At which biaxial strain in the (001) plane does the strain normal to the plane of ZrTi5N4O6 (Cm) reach -0.6 %, within 0.1 %? We answer this with MACE-MPA-0+D3(BJ) calculations in MACE. Runs can be carried out at -1, -0.5, +0.5 and +1 % but not in between or beyond these settings.

At -0.5 %, the starting point, the result is 0.3 %. So far the value is too high. Since a crystal that is stretched in a plane usually gets thinner across it, the next run moves to the side that this points to, with +0.5 %, and gives -0.3 %. From a linear estimate based on the last two runs, the target lies at about +1.00 %. Running at +1 %, the nearest available setting, yields -0.6 %. The result falls within the tolerance, which completes the search in three runs.